At which biaxial strain in the (001) plane does the density of Al5Ni2IrRu2 (P4mm) reach 8.400 g/cm³, to within 0.010 g/cm³? Calculations with PBEsol in VASP 6.6.1 can answer that. Here the choice is restricted: a run can be set up at 0, +0.75, +1.5 and +2.25 %, but nowhere else.

At 0 %, the starting point, the result is 8.473 g/cm³. It is well established that stretching a crystal usually lowers its density. Given that the current value is too high, +0.75 % is the natural next choice, and it yields 8.395 g/cm³. That meets the target within the tolerance, so no further runs are needed.